### Matching a target density of states near the Fermi level within crystals that contain cobalt

Which of 15 crystals that contain cobalt has a density of states near the Fermi level of 1.521 states/eV per atom, within 0.040 states/eV per atom? The density of states near the Fermi level is calculated for one candidate at a time with PBEsol in FLEUR MaX-R8.1. All structures used here had previously been relaxed with PBE.

The table below gives the mean atomic mass of every candidate, which is known in advance.

```
candidate    structure  mean atomic mass (u)
TiTaAlCo          Pmmm                    79
Fe3CoNiPd         P4mm                    65
Fe3Co             Cmmm                    57
TiAl2Co        Heusler                    40
CoRh            P4/mmm                    81
Hf2CoPt3Si4       C222                   111
CoNiSiGe        Pmn2_1                    55
Sr2MnCoO6        Fm-3m                    39
Al4Co3Ni            R3                    43
MnCoAs2         Pmn2_1                    66
Al5Co2Rh3         C2/m                    56
Co6PbSb         P4/mmm                    85
Fe2CoPd           P2/m                    69
MnGaCo2        Heusler                    61
Co3Cu5Ru2        P-6m2                    70
```

For crystals that contain cobalt, earlier results suggest that the density of states near the Fermi level is mostly higher where the mean atomic mass is higher. The choice of candidates follows this trend.

The calculation for Co6PbSb, the first candidate, gives 1.651 states/eV per atom.

To bring the value down, a crystal with a lower mean atomic mass is chosen: TiTaAlCo, at 79 u. It gives 1.046 states/eV per atom.

A linear estimate places the target at a mean atomic mass of about 84 u. The nearest candidate still available is CoRh (P4/mmm), with 81 u, and its result is 1.265 states/eV per atom.

The search ended without a match. Judging by the results so far and the rule that guided the search, the wanted crystal should have a mean atomic mass between 81 u and 85 u, but none of the untried candidates falls in that range. The closest result was that of Co6PbSb, at 1.651 states/eV per atom.